The aim is to find the share of P replaced by As at which the lattice parameter c of ZnSiP2 (I-42d) comes to 10.701 Å, within 0.020 Å, using mBEEF calculations in VASP. Calculations can be carried out only at the following settings: 0, 50, 75 and 100 %.

The first run, at 75 %, gives 10.757 Å. Since the value is too high and a single run gives no direction, a second run follows at 100 %, giving 10.902 Å. The last step went the wrong way, so the next run is at 0 %, on the other side. It gives 10.474 Å. The last two runs, joined by a straight line, put the target near 53 %. 50 % is the closest available setting and gives 10.704 Å. This is within the tolerance of the target, and the search ends.